Using PBEsol in CP2K, we determine the pressure at which SiGeO4 (P-6m2) attains a minimum direct gap of 4.32 eV, to within 0.03 eV. A relaxation with r2SCAN provides the crystal structures used here. We compute this quantity only at 0, 2, 4 and 8 GPa.

A first calculation at 0 GPa gives 4.15 eV. Because the first run sits at an extreme setting and its value falls short of the target, every remaining candidate lies on one side. The next run uses 2 GPa and yields 4.31 eV. This run satisfies the tolerance and completes the search.